**Adjusting pressure to set the lattice parameter c of BN (Fmm2)**

This search determines the pressure that brings the lattice parameter c of BN (Fmm2) to 4.2957 Å, within 0.0009 Å. Calculations use LDA and are performed in CP2K. Runs are available only at the following settings: 0, 1, 2, 3 and 4 GPa.

Starting at 0 GPa, the result is 4.3096 Å. The current result is too high. It is known that pressure usually shortens the lattice parameters. Accordingly, 2 GPa is chosen next. Result: 4.3001 Å. The last two results, joined by a straight line, put the target near 2.9 GPa. The run is made at 3 GPa, the closest available setting, and gives 4.2957 Å. This meets the target within the tolerance, which concludes the search.

The table records each run in the sequence in which it was performed.

| pressure (GPa) | c (Å) |
|---|---|
| 0 | 4.3096 |
| 2 | 4.3001 |
| 3 | 4.2957 |